Which of 9 films with (11-20) faces that contain phosphorus has an ionisation energy of 5.546 eV, within 0.030 eV? To answer this, the ionisation energy was calculated one candidate at a time using SCAN in VASP. For the structures, I used geometries that had been relaxed earlier with PBE. The following table summarises the band gap of each candidate as known from earlier calculations.

| candidate | crystal structure | film | band gap (eV) |
|---|---|---|---|
| Al2AsP(11-20) | R3m | 4.0 Å | 2.401 |
| AlGaPN(11-20) | P3m1 | 7.0 Å | 1.810 |
| Al2PN(11-20) | P3m1 | 3.5 Å | 2.950 |
| GaInAsP(11-20) | R3m | 4.1 Å | 1.923 |
| Al2In3As4P(11-20) | R3m | 8.4 Å | 1.424 |
| Al2Ga3As3P2(11-20) | R3m | 8.0 Å | 1.375 |
| In2PN(11-20) | P3m1 | 9.7 Å | 0.439 |
| Al4GaP5(11-20) | R3m | 3.9 Å | 2.500 |
| Mg2PBr(11-20) | R3m | 4.2 Å | 2.191 |

Among films with (11-20) faces that contain phosphorus, previous results suggest that when the band gap is larger, the ionisation energy is mostly higher too, so this relation was used to select candidates.

Starting with Al2In3As4P(11-20), the ionisation energy comes out as 5.357 eV. Since the result is too low, I chose a crystal with a larger band gap next, namely AlGaPN(11-20) (1.810 eV), and it gives 5.470 eV. According to a straight line through the last two results, a band gap of about 2.070 eV should meet the target. The closest of the remaining crystals is Mg2PBr(11-20), with 2.191 eV, which gives 5.517 eV. This is close enough to the target of 5.546 eV, so this crystal is the one that was sought, found after three runs.